# Search over thickness of a film with (11-20) faces for a target minimum direct gap in Mg2TeS (P3m1)

Calculations with PBEsol in VASP were run to find the thickness of a film with (11-20) faces that brought the minimum direct gap of Mg2TeS (P3m1) to 2.36 eV within 0.01 eV. Runs were possible only at 4.3, 6.4, 8.6 and 10.7 Å.

At 6.4 Å, the initial run yielded 2.58 eV. The result exceeded the target, and a single run did not show which way to go. A second run at 4.3 Å gave 2.60 eV. That step was in the wrong direction. A run at 10.7 Å on the opposite side followed and returned 2.36 eV. The tolerance was met, and the search ended here.